**Choosing the biaxial strain in the (010) plane that gives Li4BrCl3 (C2/m) a wanted in-plane stress**

The task is to find the biaxial strain in the (010) plane that gives Li4BrCl3 (C2/m) an in-plane stress of 0.912 GPa. The result may differ from the target by 0.200 GPa. Each run uses PBE in SIESTA 5.4.2. The only settings that can be computed are -2.4, -1.2, +1.2 and +2.4 %.

At -1.2 %, the first run gives -0.877 GPa.
At this point the value is too low. The relevant fact is that more stretching needs more tensile stress. This points to +1.2 % as the next setting. The run gives 0.798 GPa.
This is within the tolerance of the target. The search stops here.